Biaxial strain in the (0001) plane required for a given mean nearest-neighbour distance of Ti2TaWN4 (P3m1)

Question: at which biaxial strain in the (0001) plane does the mean nearest-neighbour distance of Ti2TaWN4 (P3m1) reach 2.181 Å, within 0.003 Å? Calculations with MACE-MPA-0 in MACE are used to answer it. For this search, runs are limited to -3, -1.5, 0, +1.5 and +3 %.

At 0 %, the first calculation yields 2.155 Å.

+3 % is chosen next because the value so far is too low and stretching a crystal usually moves its atoms apart. It gives 2.183 Å. The value is within the tolerance. The search ends.